Using PBE+D3 in CP2K 2026.2, we searched for the strain along [111] under uniaxial stress giving a volume per atom of 12.462 Å³ for NaF (rock salt), to within 0.009 Å³. The available runs covered -1, 0, +1 and +2 % and no other settings.

A first run at 0 % gave 12.409 Å³.

+1 % came next and gave 12.468 Å³. It was chosen because the value had been too low and stretching a crystal usually gives it more volume. That result lay close enough to the target of 12.462 Å³, so no further runs were made.